Which of 16 crystals of space group Immm comes to a mean nearest-neighbour distance of 2.84 Å, give or take 0.04 Å? To find out, PBEsol calculations in SIESTA are run for one candidate at a time. What is known beforehand is the mean atomic mass of each candidate, as given below.

| candidate | mean atomic mass (u) |
|---|---|
| FePb2O3 | 86.4 |
| Y2Se3 | 82.9 |
| Sn3Se2S | 91.0 |
| TaNb2N3 | 68.1 |
| K2PtS2 | 67.5 |
| SrMg2O3 | 30.7 |
| TiRu3O8 | 39.9 |
| Pb3Te2Se | 159.3 |
| In2Se3 | 93.3 |
| CuPb2O3 | 87.7 |
| MgPb2TeSe2 | 120.7 |
| Pb3Se2S | 135.3 |
| Nb3WO8 | 49.2 |
| NiPt2Si6 | 68.6 |
| Ca2CuO3 | 31.9 |
| W3SnO8 | 66.5 |

Earlier results for crystals of space group Immm show that those with a higher mean atomic mass mostly have a larger mean nearest-neighbour distance, and this guides the choice of candidates. Starting with SrMg2O3, the calculation gives 2.13 Å. As the result is too low, the search moves to a higher mean atomic mass and takes Sn3Se2S (91.0 u), which comes out at 2.93 Å. Following a straight line through the last two results, the target should lie at a mean atomic mass of about 84.2 u. The nearest candidate still available is Y2Se3, with 82.9 u, and it gives 2.83 Å. The result lies within the allowed deviation from the target, and this crystal ends the search.